Search among crystals that contain oxygen for a given minimum direct gap

Among 14 crystals that contain oxygen, the search looks for a minimum direct gap of 0.90 eV, within 0.20 eV. Each candidate is calculated in turn with PBE+D3(BJ) in VASP 6.6.1. The geometries come from an earlier relaxation with PBEsol. Already available for all candidates is the mean atomic mass:

| candidate | mean atomic mass (u) |
|---|---|
| CO2 (P3_121) | 15 |
| AlInO3 (R3c) | 38 |
| AlInCu2O4 (P-3m1) | 42 |
| MgZnO2 (Cm) | 30 |
| Cd2SnO4 (Pbam) | 58 |
| InCuO2 (R-3m) | 53 |
| GeO2 (P6_222) | 35 |
| Na2PbO2 (P2_12_12_1) | 57 |
| Mg2ZnCdO4 (Pmm2) | 36 |
| MgGeO3 (Cmcm) | 29 |
| Li12Au4SO11 (Amm2) | 39 |
| SiO2 (C2) | 20 |
| ZnO (rock salt) | 41 |
| GeO2 (Fd-3m) | 35 |

The choice is guided by earlier results for crystals that contain oxygen: where the mean atomic mass is higher, the minimum direct gap is mostly smaller.

1. First: AlInO3, with a minimum direct gap of 2.52 eV.
2. That is too high, so a crystal with a higher mean atomic mass is next: InCuO2, at 53 u. It gives 0.78 eV.

That matches the target of 0.90 eV, so this is the crystal sought. The search ends after two runs.